This entry records a search among 11 crystals of four elements for one with a volume per atom of 11.42 Å³, within 0.30 Å³. Candidates are calculated one after another with PBEsol, using VASP 6.6.1. The mean atomic mass of each candidate is already known and is listed below.

```
candidate	structure	mean atomic mass (u)
CdHgTeSe	P222_1	130
CuSeCN	P6_3mc	42
ZrTiTaN3	P3m1	60
Co2NiPdSi4	P1	49
TaV2Mn3Sn2	Amm2	86
Nb5TeSeS2	Cm	82
AgCNO	R3m	37
Fe7CoNi5Pt	P4mm	67
CuAgBi2O4	P-6m2	82
VZn2BO6	R3	29
AlWCN	P3m1	59
```

The choice is guided by earlier results for crystals of four elements: in these, the volume per atom is mostly larger where the mean atomic mass is higher.

1. The first calculation, for ZrTiTaN3, gives a volume per atom of 10.53 Å³.
2. This is too low, so a crystal with a higher mean atomic mass is tried next: Fe7CoNi5Pt, whose mean atomic mass is 67 u. It gives 11.22 Å³.

This crystal is therefore the one that was looked for, and no further candidates need checking.